Our goal: tune the biaxial strain in the (001) plane until the maximum zone-centre phonon frequency without LO shift of HfSn3O8 (Cmmm) comes to 745.4 cm⁻¹, to within 1.0 cm⁻¹. Each run is a PBE calculation done in VASP. Keep in mind that runs are possible only at -1.5, -1, -0.5 and 0 %, and at no other setting.

Starting at 0 %, we get 729.5 cm⁻¹. Since the first run sat at one end of the range and its value was already too low, there is only one direction left to go. So we move to −0.5 %, which gives 737.6 cm⁻¹. Putting a straight line through the last two results puts the target at roughly −0.98 %. The closest setting is −1 %, and there we get 745.8 cm⁻¹. That is within the tolerance of the target, so the search ends here.

Every run mentioned so far appears in the table below, earliest first.

```json
[
  {"strain (%)": 0, "max. phonon at Γ, no LO shift (cm⁻¹)": 729.5},
  {"strain (%)": -0.5, "max. phonon at Γ, no LO shift (cm⁻¹)": 737.6},
  {"strain (%)": -1, "max. phonon at Γ, no LO shift (cm⁻¹)": 745.8}
]
```